Question: which of 9 crystals of four elements reaches a Young's modulus of 233 GPa, to within 7 GPa? Candidates are run one after another with r2SCAN in VASP.

The formation energy of every candidate is already known from earlier calculations:

```
candidate,formation energy (eV/atom)
Ga4Te2Se3S (Cm),-0.6395
Mg2SiPbP4 (I-4),-0.3676
MgAl4CdO8 (F-43m),-3.0086
GaAgHg2S4 (I-42m),-0.4138
In3SbAsP (Imm2),-0.2996
Mg2AlCuTe4 (I-42m),-0.7200
KMgBiH6 (P3m1),0.0923
AlIn3Sb2P2 (Amm2),-0.2826
SrCaTi2O6 (Fm-3m),-3.4588
```

In earlier results for crystals of four elements, the ones with a higher formation energy have mostly had a lower Young's modulus. We use this to pick the next candidate.

The search begins with Mg2SiPbP4, at 80 GPa. That is too low, so next comes a crystal with a lower formation energy: MgAl4CdO8, at -3.0086 eV/atom. It gives 229 GPa. This crystal is the one we were after, and the search ends.